Goal: find the biaxial strain in the (0001) plane that gives In2SeS (P-3m1) a minimum direct gap of 1.9 eV, to within 0.1 eV. Each run is an LAK calculation in VASP 6.6.1. The structures were relaxed beforehand with PBE+D3(BJ). The search is limited to -4.5, -3, -1.5 and 0 %. Runs at other settings are not possible.

Starting at 0 % yields 1.3 eV.

After a first run at the end of the range that came out too low, only one direction is left. −3 % gives 1.9 eV. The result meets the tolerance. We stop here.